Screening crystals that contain silicon by basal-plane thermal expansion coefficient at 300 K

This search goes through 9 crystals that contain silicon looking for a basal-plane thermal expansion coefficient at 300 K of 19 ×10⁻⁶/K within 1 ×10⁻⁶/K. The basal-plane thermal expansion coefficient at 300 K of each candidate comes from a separate PBEsol calculation in Quantum ESPRESSO 7.5.

For reference, the candidates and their shear moduli from earlier calculations are:

```
candidate  structure  shear modulus (GPa)
ZrSiO         P4/nmm               121.14
MgSiO3           R-3               123.87
MoSi2         I4/mmm               191.39
SrSi2       I4_1/amd                41.35
CoRuSi2       P4/mmm                89.26
NaAlSi        P4/nmm                20.02
SiGe           P-3m1                53.03
SiS2          P3_221                17.47
HfSiS         P4/nmm               102.36
```

Among crystals that contain silicon, a higher shear modulus has mostly gone with a smaller basal-plane thermal expansion coefficient at 300 K in earlier results, and the search uses this to choose candidates.

We start with NaAlSi, which gives 17 ×10⁻⁶/K. Too low, so we pick a candidate with a lower shear modulus. SiS2 has 17.47 GPa and gives 19 ×10⁻⁶/K. Since the value is within the tolerance, this is the crystal the search was meant to find.